**Search over biaxial strain in the (001) plane for a set density of LaMg (CsCl type)**

Question: at which biaxial strain in the (001) plane does the density of LaMg (CsCl type) reach 4.46 g/cm³, within 0.01 g/cm³? Calculations with PBE in VASP are used to find out. Calculations are limited to -3, -2, -1 and 0 %.

Starting at -2 %, the calculation gives 4.43 g/cm³. Stretching a crystal usually lowers its density. With the value too low, that points to -3 % as the next setting. Result: 4.46 g/cm³. Target reached, and the search ends after two runs.